Here we look for a crystal among 11 nitrogen vacancies in crystals that contain nitrogen with a defect formation energy of 2.90 eV, within 0.07 eV, calculating the defect formation energy with PBEsol in VASP 6.6.1 candidate by candidate. The maximum shift of a host atom of each candidate comes from earlier calculations and is collected in the following table.

```
candidate  crystal structure                                                                              defect  max. shift of a host atom (Å)
Sc2AlInN4               Pmm2  N vacancy (site 2 of 4), −1.6% biaxial strain in the (001) plane, cell of 31 atoms                           0.27
TiMo3N4             P6_3/mmc                                          N vacancy (next to 6 Mo), cell of 31 atoms                           0.04
ScInN2                  R-3m                                                         N vacancy, cell of 27 atoms                           0.12
YSc5N6                 P-3m1                                           N vacancy (site 2 of 3), cell of 35 atoms                           0.11
Y3Sc2InN6               Pmm2                                           N vacancy (site 4 of 6), cell of 23 atoms                           0.12
Ta6CN2                  P312                                           N vacancy (site 1 of 2), cell of 26 atoms                           0.03
ZrTi3N4                Pm-3m                                          N vacancy (next to 6 Ti), cell of 31 atoms                           0.15
GaAlN2                  P3m1                                 N vacancy (next to 1 Al and 3 Ga), cell of 31 atoms                           0.08
Sc2AlN3                P-3m1                                          N vacancy (next to 6 Sc), cell of 23 atoms                           0.05
TaNb2N3                 Amm2                                 N vacancy (next to 2 Nb and 4 Ta), cell of 29 atoms                           0.02
Sc2InN3                 Immm  N vacancy (site 1 of 2), +2.4% biaxial strain in the (001) plane, cell of 29 atoms                           0.16
```

The choice here is guided by earlier results for nitrogen vacancies in crystals that contain nitrogen, where a larger maximum shift of a host atom has mostly come with a lower defect formation energy. The search starts with the N vacancy in Sc2AlN3, which gives 4.21 eV. To bring the value down, a crystal with a larger maximum shift of a host atom is needed. The N vacancy in Sc2InN3, with a maximum shift of a host atom of 0.16 Å, gives 2.73 eV. From a straight line through the last two points, the target corresponds to a maximum shift of a host atom of roughly 0.15 Å. Among the remaining crystals, the N vacancy in ZrTi3N4 with 0.15 Å comes closest. It gives 2.58 eV. The result for the N vacancy in ZrTi3N4 moved away from the target, against the rule of thumb, so the maximum shift of a host atom is not all that counts. The search goes on. To bring the value up, a crystal with a smaller maximum shift of a host atom is needed. The N vacancy in ScInN2, with a maximum shift of a host atom of 0.12 Å, gives 2.92 eV. That is close enough to 2.90 eV, which makes this the crystal the search was after.